Matching a required volume per atom within crystals of space group I-42d

This entry searches 12 crystals of space group I-42d for a volume per atom of 23.234 Å³ within 0.300 Å³, calculating one candidate at a time by PBEsol+D3(BJ) in GPAW 26.7.0.

The table below gives the known mean atomic mass of all candidates.

```
candidate,mean atomic mass (u)
ZnSnP2,62
ZnSnAs2,83
MgSiP2,29
GaAlP2,40
AlAgTe2,98
AlAgSe2,73
MgSiAs2,51
GaAgSe2,84
AlAuTe2,120
MgGeP2,40
AgGaS2,60
InAlN2,42
```

In earlier results for crystals of space group I-42d, crystals with a higher mean atomic mass mostly had a larger volume per atom. I rely on this when picking the next candidate.

1. The first candidate is AgGaS2, and its volume per atom comes out as 20.635 Å³.
2. That is too low, so I turn to a crystal with a higher mean atomic mass: AlAgSe2, whose mean atomic mass is 73 u. It gives 23.366 Å³.

So this is the crystal the search was meant to find.